We searched for the strain along [0001] under uniaxial stress that brings the band gap of Sc2AlGaO6 (P-6m2) to 3.25 eV within 0.01 eV, using PBE in CP2K. These calculations use structures relaxed with PBEsol. We can run at -1.6, -0.8, 0, +0.8 and +1.6 % and at no other setting.

At +0.8 %, the starting value is 3.20 eV.
The value is too low. With only one point, the direction is unclear, so we try 0 %, which gives 3.25 eV.
That matches 3.25 eV within tolerance, so the search stops here, after two runs.